## Silicon-doped crystals that contain arsenic: search for a set substitution energy

Calculations with PET-MAD-S 1.6 in UPET were made for one candidate after another, to find among 14 silicon-doped crystals that contain arsenic one with a substitution energy of 1.650 eV within 0.050 eV. Earlier calculations had already given the change in volume per atom of every candidate. These values were as follows.

```
candidate       crystal structure                      defect  change in volume (%)
Ga2InAs2P                    Imm2  Si-doped, cell of 30 atoms                 0.518
Ga3AsP2                    Cmc2_1  Si-doped, cell of 24 atoms                -0.707
Al3In2As3P2                   R3m  Si-doped, cell of 30 atoms                 0.941
AlAs                     wurtzite  Si-doped, cell of 48 atoms                 0.175
GaAlAs2                        Cm  Si-doped, cell of 32 atoms                -0.050
AlIn2As3                    I-4m2  Si-doped, cell of 30 atoms                -0.281
AlIn5Sb4As2                  P3m1  Si-doped, cell of 48 atoms                -1.064
In4AsP3                     P-43m  Si-doped, cell of 32 atoms                 0.451
Ga3In3As4P2                  C222  Si-doped, cell of 24 atoms                 0.532
AlGa10InAs2P10                 P1  Si-doped, cell of 24 atoms                 0.878
GaAs                    NiAs type  Si-doped, cell of 36 atoms                -0.549
Al3InSb2AsP                  Pmm2  Si-doped, cell of 32 atoms                -0.010
Ga4SbAs3                      R3m  Si-doped, cell of 32 atoms                -0.471
Al3Ga2Sb2As3                  R3m  Si-doped, cell of 30 atoms                -0.111
```

Among silicon-doped crystals that contain arsenic, a larger change in volume per atom had mostly gone with a higher substitution energy in earlier results, and the candidates were chosen accordingly.

1. The search started with Si-doped Ga3AsP2, for which the result was 0.834 eV.
2. This was too low, so a crystal with a larger change in volume per atom came next: Si-doped In4AsP3, with 0.451 %. It gave 1.602 eV.

The result matched the target of 1.650 eV within the tolerance, so this crystal was the one sought.